Goal: find the strain along [010] under uniaxial stress that brings the minimum direct gap of Si2GeSnO8 (Pmmm) to 2.21 eV, give or take 0.01 eV. Method: PBEsol, code: GPAW 26.7.0. Only 0, +0.8, +1.6 and +2.4 % are available as settings for a run.

At 0 % the result is 2.31 eV. The first run sat at one end of the available range and came out too high, so only settings on one side remain. The next run uses +1.6 % and gives 2.21 eV. That is within the tolerance, so the search ends here.